The aim was to find the strain along [001] under uniaxial stress at which W3MoTe8 (Pm) attained a volume per atom of 24.84 Å³ within 0.02 Å³. Calculations were performed with PBE+D3(BJ) in VASP. Only the settings 0, +0.75, +1.5 and +2.25 % were available for the calculations.

The first run, at 0 %, gave 24.59 Å³.

The value obtained so far was too low. Since stretching a crystal usually gives it more volume, the search moved to +0.75 %, which gave 24.71 Å³.

A linear estimate based on the last two runs gave about +1.56 %, and the next calculation was made at the nearest setting, +1.5 %. It gave 24.83 Å³.

This value fell within the tolerance, so the search was concluded after three runs.